Calculations with rSCAN in GPAW are used to determine the biaxial strain in the (001) plane at which the minimum direct gap of SiO2 (C222_1) equals 6.389 eV, within a tolerance of 0.010 eV. Structural relaxation was carried out beforehand, with r2SCAN. The setup permits calculations at -2, -1, 0, +1 and +2 %, and no other values can be chosen.

The first run, at +2 %, gives 6.248 eV. An extreme setting was tried first. Its result falls short of the target, which leaves settings on one side only. Next: 0 %, with 6.343 eV. The last two runs suggest, by a linear estimate, a setting of about -1.0 %. The closest one available is -1 %, and it yields 6.390 eV. Since this is within the tolerance, the search is complete.